Which of the crystals that contain osmium reaches a target volume per atom

To identify which of 8 crystals that contain osmium has a volume per atom of 12.9 Å³ within 0.2 Å³, we calculate the candidates one at a time with PET-OMAD-S in UPET. We list the known mean atomic mass of all candidates below.

```
candidate  structure  mean atomic mass (u)
YOs2ReSi2       Cmmm                118.62
Al4Ru3Os       Im-3m                 75.17
OsRe            Pmma                188.22
Al4CoOs3       Im-3m                 92.19
MgTaOs2C4       P4mm                 79.22
TiOs       CsCl type                119.05
OsSe2           Pa-3                116.06
Ca2LiOsO6      Fm-3m                 37.33
```

In earlier results for crystals that contain osmium, the volume per atom is mostly larger where the mean atomic mass is higher. This guides which candidate we examine next. The search begins with MgTaOs2C4, which yields 11.6 Å³. Since the result is too low, the next candidate has a higher mean atomic mass. For OsSe2 (116.06 u), we obtain 17.4 Å³. The last two results place the target at a mean atomic mass of about 87.48 u on a straight line. Nearest among the remaining crystals is Al4CoOs3 (92.19 u), which gave 13.0 Å³. This crystal is the one sought, and the search ends.